We look among 10 crystals of space group I4/mcm for one with a density of 5.856 g/cm³, within 0.200 g/cm³. The density is calculated with r2SCAN in the unnamed plane-wave code, one candidate after another. The mean atomic mass of each candidate is already known and is listed in the table below.

```
candidate  mean atomic mass (u)
MgRuSn4                  100.04
CoMo2                     83.61
GaTlSe2                  108.01
Al5Pd                     40.22
Zr2Ir                    124.89
Tl2Pt                    201.28
Mn2B                      40.23
Mn2P                      46.95
SrHfO3                    62.82
LaScO3                    46.37
```

The search is guided by a trend seen in earlier results for crystals of space group I4/mcm, namely that those with a higher mean atomic mass mostly also have a higher density. We begin with Tl2Pt, whose density comes out at 14.803 g/cm³. To bring the value down, the next candidate is LaScO3, with a lower mean atomic mass, namely 46.37 u. Its result is 5.839 g/cm³. This is close enough to the target of 5.856 g/cm³, so this is the crystal we set out to find.